Goal: find which of 13 sodium vacancies has a defect formation energy of 1.51 eV, within 0.10 eV. Candidates are calculated one at a time with r2SCAN in VASP.

Known outward shift of the neighbours of the candidates, from earlier calculations:

| candidate | crystal structure | defect | mean outward shift of neighbours (Å) |
|---|---|---|---|
| NaAg2 | cubic Laves | Na vacancy, cell of 23 atoms | -0.026 |
| NaTi2O4 | spinel | Na vacancy, cell of 27 atoms | -0.009 |
| Na3InO2 | Pmmm | Na vacancy (12-fold site), cell of 23 atoms | 0.101 |
| KNaCl2 | P4/mmm | Na vacancy, cell of 31 atoms | 0.305 |
| NaSi2 | P4_132 | Na vacancy, cell of 23 atoms | -0.012 |
| NaAu2 | cubic Laves | Na vacancy, cell of 23 atoms | -0.035 |
| NaHS | P2_1/m | Na vacancy, cell of 35 atoms | -0.115 |
| Na6BrClO2 | Fm-3m | Na vacancy, cell of 39 atoms | 0.107 |
| Na2MgPb | P6_3/mmc | Na vacancy, cell of 31 atoms | -0.160 |
| Na3BN2 | P2_1/c | Na vacancy (4-fold site), cell of 23 atoms | 0.148 |
| Na6AsPS8 | P-4 | Na vacancy (site 3 of 4), cell of 31 atoms | 0.083 |
| Na3Bi | Fm-3m | Na vacancy (next to 4 Bi and 4 Na), cell of 31 atoms | -0.488 |
| NaCu4S4 | P-3m1 | Na vacancy, cell of 35 atoms | -0.031 |

Earlier results show that for sodium vacancies the outward shift of the neighbours and the defect formation energy mostly rise together: a larger outward shift of the neighbours, a higher defect formation energy. The choice follows this rule.

Run 1, the Na vacancy in Na2MgPb: 0.78 eV.

The value falls short, so we choose a larger outward shift of the neighbours. The Na vacancy in NaAu2, with -0.035 Å, gives 1.49 eV.

This crystal fits the target within tolerance, so the search stops here.